Using PBE in GPAW, we calculate the electron affinity of 11 films that contain nitrogen one at a time until one lies within 0.1 eV of 3.1 eV. All structures had been relaxed beforehand with LDA. For each candidate the band gap is already known from previous calculations, as shown below.

```
candidate,crystal structure,film,band gap (eV)
Al4As3N(10-10),–,"14 Å, N at the surface",1.030
Si15As2N18(0001),–,"7 Å, As at the surface",1.223
Si3N4(0001),–,"7 Å, N at the surface",1.919
BN(11-20),wurtzite,3.8 Å,2.140
Si2N2O(010),Cmc2_1,5.5 Å,2.933
Ga3As2N(10-10),–,"10 Å, N at the surface",0.232
ScAlN2(110),P4/mmm,6.4 Å,1.343
Si15P2N18(0001),–,"7 Å, P at the surface",1.479
Si15Sb2N18(0001),–,"7 Å, Sb at the surface",1.577
Al2Ga2In2As5N(11-20),–,"8 Å, N at the surface",1.020
AlN(10-10),wurtzite,10.7 Å,2.727
```

Within films that contain nitrogen, earlier results show that the electron affinity is mostly smaller when the band gap is larger. Candidates are chosen with this in mind.

First we calculate Al4As3N(10-10): the electron affinity is 3.7 eV.

The value is too high. Si15Sb2N18(0001), with a larger band gap of 1.577 eV, comes next and gives 3.6 eV.

Since the value is above the target, the next choice is BN(11-20), whose band gap is larger at 2.140 eV. The result is 3.9 eV.

BN(11-20) does not follow the rule of thumb: its result lies further from the target. Other factors besides the band gap matter, so we continue. We need a lower value and therefore a larger band gap. The next candidate, Si2N2O(010) (2.933 eV), yields 3.1 eV.

Si2N2O(010) meets the target with 3.1 eV. The search took four runs.